The question here is which of 8 crystals of space group R3m that contain arsenic has a density of states near the Fermi level of 0.06 states/eV per atom, within 0.01 states/eV per atom, with the density of states near the Fermi level calculated for one candidate at a time at the GFN1-xTB level in tblite.

Listed below is the known mean atomic mass of each candidate crystal.

```
candidate  mean atomic mass (u)
AlB4As5                      44
GaB4As5                      49
GaB3As2N2                    35
B2AsN                        28
GaB4As2N3                    30
AlB3As2N2                    30
B5As4N                       37
B5As2N3                      25
```

The choice of candidates was guided by earlier results for crystals of space group R3m that contain arsenic, in which a higher mean atomic mass is mostly accompanied by a higher density of states near the Fermi level.

The search starts with B2AsN, for which the calculation gives 0.03 states/eV per atom. Since the target is undershot, the next candidate is B5As4N, whose mean atomic mass is higher at 37 u, and it returns 0.03 states/eV per atom. Because the last value is too low, GaB4As5 is chosen next for its higher mean atomic mass of 49 u, yielding 0.08 states/eV per atom. Drawing a straight line through the two most recent results places the target at a mean atomic mass of roughly 44 u, which leads to AlB4As5 (44 u) and a result of 0.06 states/eV per atom. This crystal is therefore the one that was sought, and the search ended there.